Exercise: at which strain along [001] under uniaxial stress does the uniaxial stress of AlFe (CsCl type) reach −4.12 GPa, within 0.40 GPa? We answer this with calculations using PBEsol in VASP 6.6.1. Only the following settings can be computed: -2, -1, +1 and +2 %.

We start at +1 %. The result is 1.85 GPa. The value so far is too high. We know that more stretching needs more tensile stress. So the next setting is −2 %, on the side this points to. It gives −3.90 GPa. That is within the tolerance, and no further run is needed.